### Finding a crystal with a chosen mean nearest-neighbour distance among crystals that contain titanium

Out of 12 crystals that contain titanium, I looked for one with a mean nearest-neighbour distance of 2.569 Å, within 0.020 Å. Each candidate was calculated in turn using PBE in VASP.

Below is a table of the candidates with their mean atomic mass, which is already known.

| candidate | mean atomic mass (u) |
|---|---|
| KTiTeO (Pmm2) | 57.6 |
| BaTi2PbO6 (P4/mmm) | 53.6 |
| TiNbRu2 (Heusler) | 85.7 |
| Zr2TiMoSi4 (Pm) | 54.8 |
| ZrHfTi2Si4 (Pm) | 59.7 |
| TiTa2Nb2Ru5 (P4/mmm) | 110.1 |
| TiTaNbC3 (P3m1) | 59.6 |
| YTiSO6 (P312) | 29.4 |
| TiTaW2Si4 (Pmm2) | 88.6 |
| TiPdSi2 (P2_1/m) | 52.6 |
| Ti2Ni3PtSi2 (Pm) | 65.4 |
| TiPbN2 (R-3m) | 70.8 |

For crystals that contain titanium, earlier results suggest that a higher mean atomic mass usually goes with a larger mean nearest-neighbour distance. This trend helped to decide which candidate to try next.

For the first candidate, TiPbN2, the mean nearest-neighbour distance is 2.267 Å. Since the result is too low, I moved to TiTaW2Si4, whose mean atomic mass is higher at 88.6 u, and this gives 2.578 Å. This lies close enough to the target of 2.569 Å, so the search ended with this crystal after two runs.